Finding the biaxial strain in the (100) plane at which FeAs4 (C2/c) reaches the wanted density

The task is to find the biaxial strain in the (100) plane giving FeAs4 (C2/c) a density of 6.19 g/cm³, to within 0.02 g/cm³. Runs are done with SevenNet-l3i5 in SevenNet. Runs are possible only at 0, +1.5, +3 and +4.5 %.

The first run, at 0 %, gives 6.33 g/cm³.

It is known that stretching a crystal usually lowers its density. With the value too high, the next setting is +1.5 %, and it gives 6.24 g/cm³.

By a straight line through the last two points, the target lies near +2.3 %. At +3 %, the closest available, the result is 6.16 g/cm³.

The target of 6.19 g/cm³ lies between the results for +1.5 % and +3 %, which are neighbouring settings, but neither result is within tolerance. The closest is +3 %, with 6.16 g/cm³. A straight line between the two results reaches the target at about +2.4 %.